Screening crystals of space group P4mm for a wanted formation energy

Among 13 crystals of space group P4mm, the goal is a formation energy of -2.154 eV/atom, within 0.100 eV/atom. Candidates are calculated individually with r2SCAN+D3(BJ) using VASP. Earlier calculations give the volume per atom for every candidate, listed below.

| candidate | volume per atom (Å³) |
|---|---|
| ZnSn5O6 | 17.12 |
| MgTiSe3 | 28.53 |
| MgTiO3 | 12.20 |
| In2BiAs | 27.59 |
| Cu2TeS | 19.08 |
| MgZrO3 | 13.95 |
| MgSnO3 | 13.53 |
| CuSnO2 | 15.77 |
| MgTiS3 | 24.45 |
| MgSn5O6 | 17.30 |
| MgZnSn2O4 | 14.33 |
| ZnCdSnO3 | 15.55 |
| MgGeO3 | 11.08 |

Earlier results for crystals of space group P4mm suggest that a larger volume per atom usually goes with a higher formation energy, and we use that to guide the choice.

First up is Cu2TeS, and its formation energy is -0.141 eV/atom. That is too high, so the next candidate should have a smaller volume per atom: MgGeO3, with 11.08 Å³. It gives -2.128 eV/atom. So this is the one, and the search ends after two runs.